### Finding a crystal with a given effective electron mass among crystals of space group P6_3mc

Among 10 crystals of space group P6_3mc, which one has an effective electron mass of 0.08 mₑ, within 0.01 mₑ? Calculations with rev-vdW-DF2 in VASP 6.6.1 check one candidate at a time.

Earlier calculations give the minimum direct gap of each candidate. The table lists them.

```
candidate  minimum direct gap (eV)
Ga2TeSe                      0.338
SnS2                         1.328
SnO2                         1.522
WTeSe                        1.309
MoTeSe                       1.240
ZnPbSeS                      1.187
SnSeS                        0.833
CdPbSeS                      1.233
BiTeCl                       1.165
Ga4TeSe3                     0.364
```

We choose by minimum direct gap. For crystals of space group P6_3mc, a larger minimum direct gap has mostly gone with a larger effective electron mass.

1. The calculation for SnS2 comes first. It gives an effective electron mass of 0.36 mₑ.
2. That is too high. So a crystal with a smaller minimum direct gap is next: Ga4TeSe3, with 0.364 eV. It gives 0.08 mₑ.

This crystal matches the target. The search ends.